**Searching among crystals that contain silicon for a chosen mean nearest-neighbour distance**

A mean nearest-neighbour distance of 2.2974 Å, within 0.0300 Å, is the target. The 13 candidates are crystals that contain silicon, and each is calculated individually with LDA in SIESTA. Each candidate's mean atomic mass is already available. The values are given below.

```
candidate          mean atomic mass (u)
Ni2Ru2SiGe3 (Pm)                   70.7
Co6NiPdSi8 (R3)                    46.5
Mg2SiGeO6 (Cm)                     24.5
PtRuSiGe (Pmn2_1)                  99.2
SiPb2 (fluorite)                  147.5
V2WMoSi8 (Cmm2)                    50.5
SiGe6Sn (P3m1)                     72.8
HfSiO4 (P321)                      45.1
ZrWSi4 (C2/m)                      64.6
SiPbAs2 (I-42d)                    96.3
CoNiPd2Si4 (Pm)                    55.4
Pt3Si2 (P-3m1)                    128.3
Si2GeC2 (Cm)                       30.6
```

Within crystals that contain silicon, earlier results show a trend. Those whose mean atomic mass is higher mostly have a mean nearest-neighbour distance that is larger. This trend guides which candidate is taken next.

The search starts with Mg2SiGeO6, which gives 1.8122 Å. A result that is too low calls for a higher mean atomic mass. The candidate SiGe6Sn has 72.8 u. It yields 2.4544 Å. Line through the last two results: mean atomic mass ≈ 61.0 u. Nearest candidate left is ZrWSi4 at 64.6 u. It gives 2.6279 Å. The result for ZrWSi4 moved away from the target, against the rule of thumb. The mean atomic mass is therefore not all that counts. Since the result is too high, Si2GeC2 is chosen next for its lower mean atomic mass of 30.6 u. It yields 1.9425 Å. A straight line through the last two points indicates a mean atomic mass of about 48.2 u, and Co6NiPdSi8, whose mean atomic mass of 46.5 u is the nearest among the rest, returns 2.2966 Å. The result meets the target of 2.2974 Å within the tolerance. This crystal is the one sought, and the search ends after five runs.